### Lattice parameter a of Zr3Nb2C5 (I4/mmm) and the pressure required for a given value

At what pressure does the lattice parameter a of Zr3Nb2C5 (I4/mmm) reach 3.185 Å, within 0.004 Å? Calculations with PET-MAD-S 1.6 in UPET 0.3.1 are used to answer this. Results can be obtained at 0, 5, 10 and 20 GPa and at no other setting.

The initial run is made at 0 GPa and gives 3.264 Å. Given that pressure usually shortens the lattice parameters, a value that is too high points towards 5 GPa. The run at that setting gives 3.241 Å. Linear estimation from the last two runs suggests 17.2 GPa. Taking the nearest available setting, 20 GPa, one obtains 3.184 Å. That result lies within the tolerance, and the search is complete.

The complete sequence of runs is tabulated below.

```
pressure (GPa)  a (Å)
0               3.264
5               3.241
20              3.184
```